**Which pressure brings Ni3Cu3Sn2 (R-3m) to the wanted lattice parameter c?**

Our target is a lattice parameter c of 20.828 Å for Ni3Cu3Sn2 (R-3m), within 0.020 Å. We vary the pressure and calculate each setting with PBE in the unnamed plane-wave code. We restrict the search to 0, 2.5, 5, 7.5 and 10 GPa, since the setup allows runs at these settings only.

We start at 0 GPa and get 21.092 Å.

The current value is too high, and pressure usually shortens the lattice parameters. The next run therefore uses 5 GPa and returns 20.841 Å.

That meets the tolerance, and the search for 20.828 Å ends here.